Which of the films with (110) faces has the wanted electron affinity

We look for a crystal among 9 films with (110) faces with an electron affinity of 3.7 eV. A deviation of up to 0.1 eV is accepted. Each candidate is calculated separately with VASP at the PBE level.

Earlier calculations cover the band gap of each candidate. The values are collected in this table.

| candidate | crystal structure | film | band gap (eV) |
|---|---|---|---|
| Cs2CaZnBr6(110) | Fm-3m | 15.7 Å | 2.654 |
| LaOF(110) | half-Heusler | 10.2 Å | 3.655 |
| Na2LiGaAs2(110) | Cmce | 9.2 Å | 0.726 |
| GaSb(110) | – | 13 Å, Sb at the surface | 0.404 |
| Cd3TeSe2(110) | – | 13 Å, Te at the surface | 0.893 |
| ZnBeSe2(110) | I-42d | 9.7 Å | 2.488 |
| Si2Sn(110) | Imma | 9.7 Å, H-capped | 1.177 |
| Lu2Si2O7(110) | C2/m | 10.7 Å | 4.013 |
| RbKCl2(110) | P4/mmm | 9.8 Å | 4.733 |

For films with (110) faces, earlier results link band gap and electron affinity. As the band gap rises, the electron affinity usually falls. The choice follows that link. Candidate 1 is RbKCl2(110). It gives 1.3 eV. Below target. The next choice is Si2Sn(110), with a smaller band gap of 1.177 eV. Its result is 3.6 eV. This crystal matches the target within the tolerance. The search is done.